Aim: to find the thickness of a film with (110) faces at which the electron affinity of AgGaS2 (I-42d) reaches 4.16 eV, within 0.02 eV. Method: r2SCAN+D4 calculations in the unnamed plane-wave code. Calculations can be carried out at the following settings only: 6, 10, 14 and 18 Å.

Starting at 6 Å, the calculation yields 3.80 eV.

Since the result at the extreme setting was already too low, the search continues on the one remaining side with 14 Å, which gives 4.17 eV. That lies within the tolerance, and no further runs are needed.